### Selection by band gap among crystals that contain tantalum

Target for this search: a band gap of 1.42 eV, within 0.09 eV, among 10 crystals that contain tantalum. The candidates are calculated one by one with TPSS in VASP. Prior to these calculations, all structures had been relaxed using PBEsol. The mean atomic mass is already known for every candidate and is listed below.

| candidate | structure | mean atomic mass (u) |
|---|---|---|
| Ba2TaFeO6 | Fm-3m | 61 |
| TaNb2VO10 | Pm | 41 |
| Li2TaVO6 | R3 | 34 |
| Ta3NbO10 | P4mm | 57 |
| TaNb3P4 | P3m1 | 73 |
| KLiTa2O6 | Cmmm | 50 |
| SrLi2Ta2O7 | I4/mmm | 48 |
| TaNbC2 | R3m | 74 |
| TaC | rock salt | 96 |
| TaW3Si8 | Cmmm | 80 |

Previous results for crystals that contain tantalum point to an opposing tendency, namely that a higher mean atomic mass mostly accompanies a smaller band gap. This informs the choice.

1. Starting with Li2TaVO6, the result was 2.52 eV.
2. As the value is too high, the search moved to a higher mean atomic mass, choosing KLiTa2O6 (50 u). The calculation gave 2.31 eV.
3. Too high. Following the rule of thumb, Ba2TaFeO6 was chosen next for its higher mean atomic mass of 61 u, and it gave 0.00 eV.
4. A linear estimate from the last two results placed the target at a mean atomic mass of about 54 u. The nearest candidate left was Ta3NbO10 (57 u), which gave 1.38 eV.

The result matches the target of 1.42 eV, so this is the crystal that was looked for. The search took four runs.